## Which of the crystals of space group P3m1 has the wanted longitudinal speed of sound

This entry records a search among 10 crystals of space group P3m1 for a longitudinal speed of sound of 3.0 km/s, within 0.1 km/s. I run PET-OMAD-S in UPET for one candidate at a time.

I list the mean nearest-neighbour distance of each candidate here, as known from earlier calculations.

```
candidate  mean nearest-neighbour distance (Å)
BeCd2Se3                                 2.427
AlInSbN                                  2.157
GaB2SbAs2                                2.195
AlGa2SbP2                                2.397
HgZnTe2                                  2.684
AlInBi2                                  2.796
MgZnBeTe3                                2.556
B3SbAsP                                  2.042
Ga3AsPN                                  2.179
In6As5P                                  2.613
```

For crystals of space group P3m1, earlier results suggest that the longitudinal speed of sound is mostly lower when the mean nearest-neighbour distance is larger. I pick the next candidate with this in mind. My first calculation is for In6As5P. The result is 4.1 km/s. The result is too high. Next is AlInBi2, whose mean nearest-neighbour distance is larger at 2.796 Å, and it gives 3.0 km/s. So this is the one, found after two runs.